Adjusting the thickness of a film with (11-20) faces to bring HfWN2 (P-6m2) to a target surface energy

The task is to find the thickness of a film with (11-20) faces for which the surface energy of HfWN2 (P-6m2) equals 2.857 J/m², allowing 0.009 J/m². Runs are done with LDA in VASP 6.6.1. Calculations are limited to the settings 4.4, 5.8, 7.3 and 8.7 Å.

The first calculation, at 5.8 Å, comes out at 2.881 J/m².

The value is too high, but a single run gives no direction. Tried 4.4 Å next and got 3.005 J/m².

Reversed direction after a step the wrong way. The run at 8.7 Å gives 2.818 J/m².

With the target between the values at 5.8 Å and 8.7 Å, the next run is at 7.3 Å. That gives 2.855 J/m².

Inside the tolerance, so search finished. Total: four runs.